## Which of the films with (101) faces that contain silicon has the wanted surface energy?

The question here is which of 14 films with (101) faces that contain silicon reaches a surface energy of 1.570 J/m², give or take 0.070 J/m². We calculated the surface energy one candidate at a time, using PET-OMat-S in UPET.

From earlier calculations we already know the mean nearest-neighbour distance for every candidate. These values are shown here:

```
candidate       crystal structure    film  mean nearest-neighbour distance (Å)
Cu2SiO4(101)                I-42m   3.9 Å                                 1.70
LaMn2Si2(101)              I4/mmm   7.5 Å                                 2.45
Pt2Si(101)                 I4/mmm   9.8 Å                                 2.42
Zr2Si(101)                 I4/mcm   4.1 Å                                 2.70
Ta2Si(101)                 I4/mcm   5.9 Å                                 2.57
WSi2(101)                  I4/mmm   6.0 Å                                 2.56
PtSi4(101)                 P4/nbm   7.3 Å                                 2.42
NiRuSi4(101)               P4/mmm  12.8 Å                                 2.33
CoNiSi4(101)               P4/mmm   9.3 Å                                 2.30
VMo4Si2Ge(101)             I4/mcm  10.8 Å                                 2.54
CeFe2Si2(101)              I4/mmm   7.3 Å                                 2.22
NiSi(101)                  P4/mmm  10.1 Å                                 2.41
Re2Si(101)                 I4/mmm  11.1 Å                                 2.53
Co2NiSi6(101)              I4/mmm   3.7 Å                                 2.30
```

Previous results for films with (101) faces that contain silicon suggest that the mean nearest-neighbour distance and the surface energy tend to rise together: a larger mean nearest-neighbour distance mostly means a higher surface energy. We let this guide our choice.

We started with VMo4Si2Ge(101), which gives 2.033 J/m².

Since this is too high, the next candidate should have a smaller mean nearest-neighbour distance. We chose NiSi(101) (2.41 Å) and got 0.678 J/m².

The linear estimate from the last two results is a mean nearest-neighbour distance of about 2.50 Å. We chose Re2Si(101), the nearest of those left at 2.53 Å, and got 3.106 J/m².

Following a straight line through the last two points, the target should be at a mean nearest-neighbour distance of roughly 2.45 Å. LaMn2Si2(101) (2.45 Å) is the closest remaining candidate, and it gives 1.530 J/m².

So this is the crystal we were looking for.